### Finding the strain along [001] under uniaxial stress that gives Si5C (I-4m2) a chosen transverse strain

Our task is to find the strain along [001] under uniaxial stress at which Si5C (I-4m2) has a transverse strain of -0.29 %, within 0.05 %. Calculations with r2SCAN, run in VASP 6.6.1, will answer it. The choice is restricted to -2, -1, +1 and +2 %, since these are the only settings at which a run can be made.

The first run, at +2 %, gives -0.53 %. So far the value is too low. Physics gives a clear hint here: a crystal that is stretched in one direction usually shrinks across it. Following that hint, we move to -1 % and obtain 0.27 %. Drawing a straight line through the last two results, we expect the target at roughly +1.1 %. We run at +1 %, the closest available setting, and obtain -0.27 %. This is within the tolerance, and the search ends here after three runs.

The table below lists all runs described above, in the order in which they were carried out.

```
strain (%)  transverse strain (%)
2                           -0.53
-1                           0.27
1                           -0.27
```